Screening crystals that contain nitrogen for a target minimum direct gap

This search covers 15 crystals that contain nitrogen. The target minimum direct gap is 1.2 eV, within 0.2 eV. Candidates are calculated one after the other with G0W0@PBE in VASP 6.6.1. Before these calculations, the structures had been relaxed with PBE. The mean atomic mass is already known for each candidate:

| candidate | mean atomic mass (u) |
|---|---|
| InBN2 (R3m) | 38.4 |
| ScAl3N4 (Pm) | 22.7 |
| ScGaN2 (R-3m) | 35.7 |
| AlB3N4 (P3m1) | 14.4 |
| Sc3GaN4 (P-43m) | 32.6 |
| Al2GaBN4 (P3m1) | 23.8 |
| MgGeN2 (R3m) | 31.2 |
| Ca3PN (Pm-3m) | 33.0 |
| YScAl2N4 (Pm) | 30.5 |
| Al2InN3 (P3m1) | 35.1 |
| GaAlN2 (Pmn2_1) | 31.2 |
| ScBN2 (R3m) | 20.9 |
| ScAlN2 (P-4m2) | 25.0 |
| YInN2 (P3m1) | 57.9 |
| AlN (wurtzite) | 20.5 |

Among crystals that contain nitrogen, a higher mean atomic mass mostly goes with a smaller minimum direct gap, according to earlier results. We use this to choose the next candidate. The search starts with ScAl3N4. Result: 4.9 eV. Above the target. Next candidate: InBN2, with a higher mean atomic mass of 38.4 u. Result: 1.5 eV. Too high. So the next candidate has a higher mean atomic mass. This is YInN2, at 57.9 u. Result: 1.2 eV. This is the crystal we were looking for. No further candidate is needed.